I searched for the pressure that gives HfNb2N3 (P4/mmm) a mean nearest-neighbour distance of 2.197 Å, accepting a deviation of 0.001 Å. All runs used r2SCAN with VASP 6.6.1. No settings other than 0, 1.5, 3, 4.5 and 6 GPa can be used for the runs.

At 6 GPa, the calculation gives 2.185 Å. Because pressure usually brings the atoms closer together, and the current value is too low, the appropriate next step is 4.5 GPa. The run there gives 2.188 Å. Drawing a straight line through the two most recent points puts the target near 0.0 GPa, so the next run is at 0 GPa, the closest setting available, and it yields 2.197 Å. This agrees with 2.197 Å within the tolerance, so no further runs are needed.

For completeness, the runs are listed here in the order in which they were done.

| pressure (GPa) | mean nearest-neighbour distance (Å) |
|---|---|
| 6 | 2.185 |
| 4.5 | 2.188 |
| 0 | 2.197 |